# Searching crystals of space group Fmmm for a crystal with a chosen Drude plasma energy

The task is to pick out, among 10 crystals of space group Fmmm, one with a Drude plasma energy of 6.6 eV, within 0.2 eV. Each candidate is calculated in turn with PBEsol in VASP 6.6.1.

The table below gathers the volume per atom of each candidate, taken from earlier calculations.

| candidate | volume per atom (Å³) |
|---|---|
| TaW4 | 16.0 |
| TiW4 | 15.7 |
| TaMoSi | 15.0 |
| W2Mo | 15.6 |
| Nb2Mo | 16.7 |
| NbMoSi | 15.0 |
| NbW2 | 16.2 |
| TiMoSi | 14.5 |
| HfMoSi | 15.9 |
| ZrMoSi | 16.1 |

The choice is guided by a trend seen in earlier results for crystals of space group Fmmm: those with a larger volume per atom mostly have a higher Drude plasma energy as well. The calculation begins with NbMoSi and returns 4.3 eV. Since the value is below the target, the search moves to a crystal with a larger volume per atom, namely TiW4 (15.7 Å³), which gives 6.5 eV. With that, the target of 6.6 eV is met within the tolerance, and the search has found its crystal after two runs.